A target density among crystals that contain ruthenium

Out of 15 crystals that contain ruthenium, we want the one with a density of 10.164 g/cm³, within 0.300 g/cm³. Candidates are calculated in turn with SevenNet-0, using SevenNet 0.13.0. Here is the mean atomic mass of every candidate, which we know beforehand.

| candidate | structure | mean atomic mass (u) |
|---|---|---|
| NiRu | R-3m | 79.9 |
| Ba2NaRuO6 | Fm-3m | 49.5 |
| Ca2RuO4 | Cmce | 35.0 |
| Sr2HfRuO6 | I4/m | 55.1 |
| TaCoRhRu | Pmmm | 111.0 |
| Sr2HfRuO6 | P4/mmm | 55.1 |
| Ni2RuSi6 | P-3m1 | 43.0 |
| CoNi2RuSi8 | Cm | 41.8 |
| La2TiRuO6 | P4/mmm | 52.3 |
| NbRuPb2O6 | P4/mmm | 70.4 |
| Al5CuRu | P-6m2 | 42.8 |
| AlRu2Si | P4/mmm | 64.3 |
| Co3Ru3WMo | P-6m2 | 95.0 |
| Ba2RuSnO6 | P4/mmm | 59.0 |
| TiAl2Ru | F-43m | 50.7 |

Among crystals that contain ruthenium, a higher mean atomic mass has mostly gone with a higher density in earlier results. That guides which candidate we try.

1. The first calculation, for Ba2NaRuO6, gives a density of 5.623 g/cm³.
2. Too low. We move to a higher mean atomic mass and take NiRu, with 79.9 u, which gives 10.550 g/cm³.
3. The linear estimate from the last two results is a mean atomic mass of about 77.5 u. Of those left, NbRuPb2O6 is nearest at 70.4 u: 8.730 g/cm³.

So here is where the search ends. Going by the results so far and the rule we searched with, the crystal we want should have a mean atomic mass between 70.4 u and 79.9 u. None of the untried candidates falls in that window. The closest we got was NiRu, at 10.550 g/cm³.